Question: at which strain along [1-100] under uniaxial stress does the volume per atom of Bi2SbTe3 (P3m1) reach 32.69 Å³, within 0.02 Å³? The answer is obtained from PBE+D3(BJ) calculations in VASP. Calculations are available only at -1.2, 0, +1.2 and +2.4 %.

At 0 %, the calculation yields 32.82 Å³.

It is known that stretching a crystal usually gives it more volume. As the value so far is too high, the search continued with -1.2 %. The result was 32.68 Å³.

The deviation from the target 32.69 Å³ is within the tolerance, so the search stops here.

The setting for exactly 32.69 Å³, interpolated from the runs, is about -1.11 %.